The search seeks, among 13 crystals of four elements, one with a volume per atom of 14.12 Å³ to within 0.50 Å³, calculating each candidate in turn with LDA in CP2K.

The candidates, with their known mean atomic mass:

```
candidate   structure  mean atomic mass (u)
Al4TeSeS2          Pm                 47.33
AlB4PN4            Cm                 15.72
CsRbSnI6        F-43m                122.05
Zn2Cd2SeS3       P3m1                 66.34
AlGa2InAs4         Pm                 72.62
ZnCd5SeS5          P2                 72.23
HgSiB2C        Pmn2_1                 52.46
SnBiSbSe4         R3m                109.33
SiGe5Sn3C9       P31m                 47.53
SbAsTeSe2         R3m                 96.44
Zn2HgBiP         P4mm                114.26
Mg3ZnTeS3        Amm2                 45.26
Si5Ge2SnC4         R3                 37.70
```

Earlier results for crystals of four elements show that those with a higher mean atomic mass mostly have a larger volume per atom, which guides the choice of candidates.

1. For ZnCd5SeS5, the first candidate, the volume per atom comes out as 23.82 Å³.
2. The value is too high. Si5Ge2SnC4 is calculated next, because its mean atomic mass of 37.70 u is lower. The result is 13.87 Å³.

This crystal meets the criterion, and the search concludes after two runs.